**Adjusting the strain along [100] under uniaxial stress to bring TaNb2N3 (Amm2) to a target volume per atom**

Aim: find the strain along [100] under uniaxial stress at which TaNb2N3 (Amm2) has a volume per atom of 10.804 Å³ (tolerance 0.010 Å³). Method: MACE-MPA-0, run in MACE. Calculations are limited to the settings -2, -1, 0, +1 and +2 %.

At -2 % the result is 10.752 Å³. The result is too low, and stretching a crystal usually gives it more volume. Moved to 0 % accordingly, which gives 10.854 Å³.

From a linear estimate the target lies at about -1.0 %. The run at -1 %, as near as is available, gives 10.803 Å³. Inside the tolerance, so search finished. Total: three runs.

Summary of the runs above, earliest first.

```
strain (%)  volume per atom (Å³)
-2                        10.752
0                         10.854
-1                        10.803
```